At which thickness of a film with (11-20) faces does the surface energy of HfMoN2 (P-6m2) reach 2.59 J/m², within 0.01 J/m²? Calculations with PBEsol in Quantum ESPRESSO should answer this. Keep in mind that runs are restricted to 4.4, 5.9, 7.3 and 8.8 Å.

The search begins at 8.8 Å, with a result of 2.38 J/m². Too low on the first run, at the edge of the range. Only one direction is left to search. With 5.9 Å, the result is 2.47 J/m². The last step helped but fell short, so we go on to 4.4 Å, which gives 2.58 J/m². That is within the tolerance, so the search stops here.